Searching crystals that contain indium for a chosen band gap

The task is to find which of 8 crystals that contain indium comes to a band gap of 3.77 eV, allowing 0.10 eV. The candidates are calculated with HISS in the unnamed code, one at a time. A separate method, r2SCAN, was used to relax the crystal structures before these calculations were made.

The following table gives the mean atomic mass of all candidates, which is known beforehand.

\begin{tabular}{lrr}
\hline
candidate & structure & mean atomic mass (u) \\
\hline
GaIn4As2P3 & Imm2 & 77 \\
In7As6P & R3m & 92 \\
LiInS2 & I-42d & 46 \\
Al2In2AsP3 & Amm2 & 56 \\
GaInS3 & P6\_3/mmc & 56 \\
Zn2GaIn3O8 & R-3m & 48 \\
GaInO3 & R32 & 47 \\
In3Ni2Ag & Cmmm & 95 \\
\hline
\end{tabular}

For crystals that contain indium, previous calculations suggest that a higher mean atomic mass usually goes together with a smaller value of the band gap. The search made use of this trend.

1. Starting with GaInS3, the band gap comes out as 1.37 eV.
2. The result lies below the target, so LiInS2 is tried next, as its mean atomic mass is lower (46 u). It gives 3.76 eV.

The result is within the tolerance, which means this crystal is the answer, found after two runs.